We require the shear strain between [0001] and [1-100] that brings the mean nearest-neighbour distance of BiTe (P-3m1) to 3.0757 Å (tolerance 0.0010 Å). Runs were made with VASP at the PBE+D4 level. The settings that can be calculated are 0, +1.5, +3 and +4.5 %. Values in between cannot be run.

The initial run was made at 0 % and gave 3.1016 Å.
Because the first setting was at the edge of the range and its value was too high, the remaining settings all lie in one direction. +3 % follows and returns 3.0852 Å.
The last two runs, joined by a straight line, point to about +4.7 %. The run at +4.5 %, the nearest available, gives 3.0754 Å.
The result is within tolerance of the target of 3.0757 Å, and the search closes here.